Using SIESTA at the PBE+D3 level, we search for the biaxial strain in the (100) plane that brings the band gap of Ga5InSe4S2 (Cm) to 0.825 eV within 0.010 eV. Before the present calculations, each structure was relaxed with PBE+D3(BJ). The accessible settings are limited to 0, +1.2, +2.4 and +3.6 %.

Initially, at 0 %, the value is 0.911 eV. Starting from the outermost setting produced a result that was too high. This leaves one side of the range, and +1.2 % is tried next, giving 0.823 eV. Since this matches the target of 0.825 eV within the tolerance, no further runs are needed.